Which biaxial strain in the (10-10) plane brings the density of AlIn3N4 (R3m) to 6.18 g/cm³, within 0.01 g/cm³? The answer is sought with SevenNet-0 in SevenNet 0.13.0. Calculations are available only at the following settings: -3, -2, -1 and 0 %.

Starting at 0 %, the run gives 6.04 g/cm³. So far the result is too low. It is known that stretching a crystal usually lowers its density. The search therefore continues with -2 % and obtains 6.18 g/cm³. This lies within the tolerance of the target, so the search ends after two runs.